Among 15 crystals that contain strontium, I looked for one with an effective electron mass of 0.27 mₑ, within 0.01 mₑ. I calculated the effective electron mass with rev-vdW-DF2 in VASP, one candidate at a time. The table below lists the band gap of each candidate, taken from earlier calculations.

```
candidate           band gap (eV)
SrS (rock salt)              2.39
SrSnI2Br2 (R3m)              1.97
Sr2MgS3 (P-3m1)              2.41
Sr2Bi2Se5 (P-3m1)            0.58
SrO (P4/nmm)                 3.20
SrGaSiH (P3m1)               0.43
SrBeF4 (Pmmn)                7.18
SrGeCl4 (P4/nmm)             3.04
SrSnS3 (R3m)                 0.32
Sr3SnI8 (P3m1)               1.91
SrTiO3 (P4mm)                1.83
SrSnO2 (P4mm)                1.09
BaSrTi2O6 (P4/mmm)           1.74
SrPbAsI (R3m)                1.39
SrPbSbI (R3m)                1.24
```

In my earlier results for crystals that contain strontium, those with a larger band gap mostly also have a larger effective electron mass. I used this to guide the choice, but only within crystals that contain strontium. The first candidate was Sr3SnI8. Its effective electron mass came out as 0.43 mₑ. Since the result was too high, the next candidate needed a smaller band gap. I chose SrSnS3, with 0.32 eV, and got 0.25 mₑ. Following a straight line through the last two results leads to a band gap of about 0.50 eV. I ran SrGaSiH, the nearest remaining candidate at 0.43 eV, and obtained 0.27 mₑ. That matches the target of 0.27 mₑ within the tolerance, which makes this crystal the one sought. The search took three runs.